## Pressure needed for the target lattice parameter a of La2AlGaO6 (R-3)

The task is to find the pressure giving La2AlGaO6 (R-3) a lattice parameter a of 5.454 Å, to within 0.008 Å. Runs are done with MACE-MPA-0 in MACE 0.3.16. Calculations can be run at 0, 5, 10, 15 and 20 GPa and at no other settings.

Starting at 0 GPa gives 5.504 Å. The value so far is too high. Since pressure usually shortens the lattice parameters, the next run used 5 GPa, which gave 5.457 Å. This is within tolerance of the target, so the search ends.